Finding the biaxial strain in the (010) plane that gives CdHg3O4 (Pm) its desired maximum zone-centre phonon frequency without LO shift

The aim here is to find the biaxial strain in the (010) plane at which CdHg3O4 (Pm) attains a maximum zone-centre phonon frequency without LO shift of 534 cm⁻¹, to within 2 cm⁻¹. The answer comes from calculations with rVV10, run in the unnamed code. Within this study, a crystal can be computed at -2, -1, 0, +1 and +2 % only.

A first calculation at 0 % yields 526 cm⁻¹. Too low, then, though one run cannot tell which way to adjust. A second run at −2 % produces 547 cm⁻¹. The two latest results, joined by a straight line, suggest about −0.8 %. At −1 %, the closest available value, the calculation gives 535 cm⁻¹. This meets the target within the tolerance, and three runs were needed in all.